# Matching a required transverse speed of sound among crystals of space group Pm-3m that contain hydrogen

Which of 12 crystals of space group Pm-3m that contain hydrogen has a transverse speed of sound of 2.39 km/s, within 0.08 km/s? The transverse speed of sound is calculated with PBEsol in VASP for one candidate at a time.

For each candidate the volume per atom is already known from earlier work of this kind and appears in the table that follows.

| candidate | volume per atom (Å³) |
|---|---|
| Na4HI3 | 30.36 |
| K4H3Cl | 25.62 |
| K4HF3 | 19.22 |
| CsRb3H4 | 27.43 |
| RbK3H4 | 23.11 |
| Li4HCl3 | 14.92 |
| Lu3TiH8 | 9.29 |
| K4H3I | 31.80 |
| Na4H3Cl | 17.19 |
| CsK3H4 | 24.86 |
| Mg3BiH3 | 21.08 |
| Li4H3Cl | 11.21 |

Previous results for crystals of space group Pm-3m that contain hydrogen show volume per atom and transverse speed of sound mostly moving in opposite directions, those with a larger volume per atom having a lower transverse speed of sound. This guides the selection.

For Mg3BiH3, the first candidate, the calculated transverse speed of sound is 2.71 km/s. The value exceeds the target, so the search moves to a larger volume per atom, taking RbK3H4 (23.11 Å³). Its result is 2.38 km/s. With this result the search is complete after two runs, and this crystal is the one sought.